The share of N replaced by P at which ZrN (NiAs type) reaches a chosen distance to the site's neighbours

At which share of N replaced by P does ZrN (NiAs type) have a distance to the site's neighbours of 2.452 Å, within 0.005 Å? To find out, we run r2SCAN calculations in VASP at several settings. Here the available settings are 0, 5.56, 12.5 and 25 %, and results exist for no others.

The search opens with a run at 25 %, which gives 2.627 Å. We started at one end of the available settings, and the value there is too high. Only the settings on the opposite side can help, so the next run uses 5.56 % and yields 2.442 Å. Since the results at 5.56 % and 25 % bracket the target, we choose 12.5 %, which lies between them, and obtain 2.469 Å. No available setting meets the tolerance. The settings 5.56 % and 12.5 % are neighbours and their results bracket 2.452 Å, but both miss it by too much. The best we can offer is 5.56 %, which gives 2.442 Å, while linear interpolation between the two places the target at roughly 8.1 %.